For LaAlO3 (cubic perovskite), the question was at which biaxial strain in the (001) plane its minimum optical phonon frequency would equal 127 cm⁻¹, to within 2 cm⁻¹. Runs with PET-MAD-S 1.6 in UPET were made to answer it. The calculations were restricted to the settings -2, -1, 0, +1 and +2 %, and no other values were accessible.

The search began at 0 %, which gave 155 cm⁻¹.

Too high a value had been obtained, and with only one run the direction was unclear. At +1 %, the second run gave 141 cm⁻¹.

A linear estimate from the last two runs put the target at about +2.0 %, so the next run was made at the nearest available setting, +2 %. It gave 126 cm⁻¹.

The result lay within the tolerance of the target, so the search for 127 cm⁻¹ was complete after three runs.